To find which of 10 crystals of space group I-4m2 reached a longitudinal speed of sound of 4.289 km/s, within 0.200 km/s, candidates were calculated singly with PBEsol in the unnamed plane-wave code.

The known mean atomic mass of the candidates is shown in the following table.

\begin{tabular}{lr}
\hline
candidate & mean atomic mass (u) \\
\hline
AlCu2Pt & 87 \\
VWO4 & 50 \\
GaIn2Bi3 & 154 \\
In2AgBiSe2 & 117 \\
Hf2SiGeO8 & 49 \\
LuScAs2O8 & 41 \\
LiIn2BiS2 & 85 \\
LuTaSi2O8 & 45 \\
VMoC & 53 \\
BaMgAgGe2 & 83 \\
\hline
\end{tabular}

Earlier results for crystals of space group I-4m2 showed that those with a higher mean atomic mass mostly had a lower longitudinal speed of sound, and this guided the choice.

The search began with LuScAs2O8, which gave 6.460 km/s. With the result too high, the next pick was LiIn2BiS2, whose mean atomic mass was higher at 85 u. It gave 3.120 km/s. The last two points, on a straight line, placed the target at a mean atomic mass of about 70 u. Among those left, BaMgAgGe2 with 83 u came closest. Its result was 4.263 km/s. With that result, the search had found its crystal after three runs.